Task: among 12 crystals that contain aluminium, find one whose band gap is 2.63 eV, within 0.10 eV. Candidates are computed one after another. We use WC in Quantum ESPRESSO. The structures used here come from a relaxation with PBE.

Below, each candidate appears with its known mean atomic mass.

\begin{tabular}{lr}
\hline
candidate & mean atomic mass (u) \\
\hline
Al2S3 (Cc) & 30.03 \\
CaMgAl8Co2 (Cmmm) & 33.18 \\
Sc8AlInN10 (R-3m) & 32.08 \\
LaAlRu (Imma) & 88.99 \\
InAlN2 (P4/nmm) & 42.45 \\
Al2Ga3Sb3As2 (R3m) & 77.83 \\
Be3AlBi2P (P-6m2) & 71.85 \\
AlGa3O6 (R3) & 33.21 \\
ScAlGaBiO6 (R3) & 44.66 \\
YAlO3 (R-3c) & 32.78 \\
Al2Ir (P4/mmm) & 82.06 \\
AlGa5N6 (P31m) & 38.30 \\
\hline
\end{tabular}

For crystals that contain aluminium, mean atomic masses and band gaps mostly move in opposite directions in earlier results. So a higher mean atomic mass points to a smaller band gap. The choice follows this rule. The search begins with Sc8AlInN10. It gives 0.27 eV. The result lies below the target. So we move to a lower mean atomic mass. Al2S3, with 30.03 u, gives 2.65 eV. This matches the target of 2.63 eV. The crystal sought is found after two runs.